The c-axis lattice thermal conductivity at 300 K of La2SeO2 (P-3m1) was calculated with VASP 6.6.1 at the PBEsol level for several values of the strain along [0001] under uniaxial stress, until a value of 8.68 W/(m K) was reached within 0.08 W/(m K). The available settings are restricted to 0, +0.75, +1.5 and +2.25 %.

A value of 9.17 W/(m K) resulted from the initial run at 0 %. The first run sat at the edge of the available settings and exceeded the target. The search therefore moved inward to +0.75 %, where the result was 8.69 W/(m K). This result agrees with the target within the tolerance, so that no further runs were required.